Our goal here is a lattice parameter a of 3.1400 Å for ZnGeN2 (R3m), within 0.0030 Å. We vary the pressure and calculate each setting with PBEsol in VASP. We can only run calculations at 0, 2.5, 5, 7.5 and 10 GPa, so those are the settings we have to work with.

Running first at 10 GPa, we get 3.1260 Å.
Right now we are too low. Here the physics helps: pressure usually shortens the lattice parameters. That points us to 5 GPa, which gives 3.1529 Å.
Fitting a straight line to the last two results, we land at roughly 7.4 GPa. The closest setting is 7.5 GPa, and there we get 3.1391 Å.
We are within the tolerance now, so we can stop. In total it takes three runs.